The target is an ionisation energy of 5.824 eV (within 0.003 eV) for GeP (single layer). Calculations with PBE in VASP 6.6.1 locate the required share of Ge replaced by Si. We considered exclusively the values 0, 16.7, 66.7, 83.3 and 100 %.

Starting from 83.3 %, the result is 5.816 eV.

Below target after one run, the search continues at 100 %, with a result of 5.830 eV.

Between the adjacent settings 83.3 % and 100 %, the results enclose the target of 5.824 eV. Neither lies within the tolerance, however. The best available setting is 100 %, giving 5.830 eV. A linear estimate puts the target at roughly 93 %.